Which of the 14 point defects in crystals that contain platinum has a change in volume per atom of −1.18 %, to within 0.10 %? Calculations with PBE+D3(BJ) in the unnamed plane-wave code answer this, taking one candidate at a time.

The table lists the distance to the site's neighbours of each candidate as obtained in earlier calculations.

| candidate | crystal structure | defect | mean distance to neighbours (Å) |
|---|---|---|---|
| PtTe2 | CdI2 type | As-doped, cell of 27 atoms | 2.5911 |
| TaPt3Se6S2 | Pm | Sb-doped, cell of 36 atoms | 2.7342 |
| Pt3SnSe6S2 | P3m1 | P-doped, cell of 48 atoms | 2.4089 |
| Pt2Se3S | P3m1 | Sb-doped, cell of 36 atoms | 2.6304 |
| Pt4TeSe6S | P3m1 | Bi-doped, cell of 48 atoms | 2.7326 |
| Pt2TeSe2S | Pm | 12.5% As | 2.5334 |
| ZrPtSe2S2 | P-3m1 | Sb-doped, cell of 48 atoms | 2.9196 |
| PtSnS4 | P-3m1 | 11.1% In, +2% biaxial strain in the (0001) plane | 2.6190 |
| PtTeSe | P3m1 | 11.1% P | 2.4546 |
| TiPtS4 | P-3m1 | Ga-doped, cell of 24 atoms | 2.4625 |
| PtS2 | CdI2 type | Cl-doped, −0.8% biaxial strain in the (0001) plane, cell of 27 atoms | 2.5585 |
| PtSeS | P3m1 | 25% Cl | 2.5846 |
| PtSnSe3S | P3m1 | Sb-doped, cell of 24 atoms | 2.6584 |
| VPtTe2Se2 | Pm | N-doped, cell of 24 atoms | 2.0830 |

Rule from earlier results, limited to point defects in crystals that contain platinum: a larger distance to the site's neighbours mostly goes with a larger change in volume per atom. This rule guides the choice.

1. Ga-doped TiPtS4 is calculated first. Its change in volume per atom is −0.96 %.
2. The value is above the target, which calls for a smaller distance to the site's neighbours. PtTeSe with 11.1% P, at 2.4546 Å, gives −1.14 %.

With this result the crystal matches the target of −1.18 % within the tolerance, and the search stops.